# Searching crystals of space group I-4m2 for a target band gap

Goal: find, among 15 crystals of space group I-4m2, a crystal whose band gap is 0.87 eV within 0.10 eV. Calculations use WC in GPAW, one candidate at a time. For the structures, a prior r2SCAN relaxation was used.

The mean atomic mass of each candidate is already known and is listed below.

| candidate | mean atomic mass (u) |
|---|---|
| Ga2InSb2As | 95.5 |
| Al2GaAs3 | 58.1 |
| In2H2C | 48.7 |
| ScNbSiGeO8 | 30.5 |
| CdHgTeSe | 129.9 |
| Hf2SiSnO8 | 52.6 |
| SnAs2Se4 | 83.5 |
| Ga2InAs2P | 72.5 |
| In2AgAsSe2 | 95.1 |
| Sc2H2C | 20.8 |
| YNbSiGeO8 | 34.2 |
| Si5Ge | 35.5 |
| ZnCd2SeS2 | 72.2 |
| GeBi2Te2Se2 | 129.1 |
| ZrPtRuSi2 | 88.7 |

Among crystals of space group I-4m2, a higher mean atomic mass has mostly gone with a smaller band gap in earlier results, so the choice is made with that in mind.

For In2AgAsSe2, the first candidate, the calculated band gap is 0.00 eV.

Below target, so the next pick is ZnCd2SeS2, whose mean atomic mass, 72.2 u, is lower. Result: 0.84 eV.

That matches the target within tolerance, and the search ends with this crystal.